Worked exercise: using PET-MAD-S 1.6 in UPET 0.3.1, determine the biaxial strain in the (010) plane for which the volume per atom of LaZn2 (Imma) equals 22.025 Å³ to within 0.030 Å³. The settings at which a run can be made are -1.5, -0.75, 0, +0.75 and +1.5 %, and none besides.

Starting at +1.5 %, the result is 22.336 Å³. As the current value is too high and stretching a crystal usually gives it more volume, the search moves to +0.75 %. This gives 22.182 Å³. A linear estimate from the last two runs puts the target at roughly −0.01 %. The nearest setting we can use is 0 %, and there the result is 22.021 Å³. The value is now close enough to 22.025 Å³, and no further runs are needed.

All of the calculations discussed so far are summarised below, in the order in which they were made.

| strain (%) | volume per atom (Å³) |
|---|---|
| 1.5 | 22.336 |
| 0.75 | 22.182 |
| 0 | 22.021 |